Calculations with LDA (VWN) in FLEUR were used to find the pressure at which SF6 (Im-3m) attains a minimum direct gap of 6.82 eV, within 0.01 eV. Prior to these calculations, the structures were relaxed with HSE06+D3. The settings available for the runs are limited to 0, 2, 4, 6 and 8 GPa.

A first run was made at 6 GPa and gave 6.75 eV. As the value was too low and the direction of change was not yet known, a second run was made at 4 GPa. It gave 6.67 eV. A linear estimate from the last two runs places the target near 7.8 GPa. The run was made at 8 GPa, the closest setting available, and gave 6.82 eV. With this, the target was reached to within the tolerance after three runs in total.